Here the task is to find, among 17 crystals of space group P3m1, a crystal with a density of 5.34 g/cm³, within 0.20 g/cm³. The density is calculated in VASP with r2SCAN, candidate by candidate.

For all candidates, the mean atomic mass is known beforehand. It is listed below.

\begin{tabular}{lr}
\hline
candidate & mean atomic mass (u) \\
\hline
NbBC2 & 31.9 \\
Al4Bi2SbP & 84.8 \\
ZrSi3Ge3C & 50.7 \\
Cd4SeS3 & 78.1 \\
Ti3Al2Mo3C4 & 44.5 \\
SnPb2C & 136.3 \\
KNa5Sb2 & 49.7 \\
Ga2In2As3P & 78.1 \\
MgCd2SnS4 & 62.0 \\
In6Sb2P3N & 86.6 \\
ScIn2N3 & 52.8 \\
In2Au2Bi & 166.5 \\
PdPtAsI & 125.8 \\
InAgSn & 113.8 \\
SrCeO3 & 55.1 \\
ZnCdTeSe & 96.1 \\
InB2SbP2 & 53.4 \\
\hline
\end{tabular}

Among crystals of space group P3m1, a higher mean atomic mass has mostly gone together with a higher density in earlier results, and the choice of candidates follows this trend.

1. InB2SbP2 is taken first, with a result of 4.84 g/cm³.
2. Too low a result calls for a higher mean atomic mass. The choice falls on MgCd2SnS4, whose mean atomic mass is 62.0 u, and it gives 3.88 g/cm³.
3. Against the rule of thumb, MgCd2SnS4 moved the value away from the target. The mean atomic mass alone does not decide the result, and the search continues. Since the value is too low, In6Sb2P3N is chosen next for its higher mean atomic mass of 86.6 u. It yields 5.36 g/cm³.

The value matches 5.34 g/cm³ within the tolerance, so this is the crystal sought.